**Maximum atomic spin moment of CrPtTe4 (P2/m) as a function of pressure**

This section determines the pressure at which the maximum atomic spin moment of CrPtTe4 (P2/m) reaches 2.66 μB, within 0.01 μB, using LDA calculations in Quantum ESPRESSO. The geometries used here come from an earlier relaxation with rev-vdW-DF2. Calculations are available only at the settings 0, 2, 4 and 8 GPa.

Starting at 0 GPa, the calculation returns 2.74 μB. The value from the first run, made at the end of the available range, is too high. The search accordingly moves to the settings that remain on one side, beginning with 2 GPa, which gives 2.70 μB. A linear estimate from the last two results places the target near 4.0 GPa. The closest setting available, 4 GPa, yields 2.66 μB. This satisfies the tolerance, which concludes the search.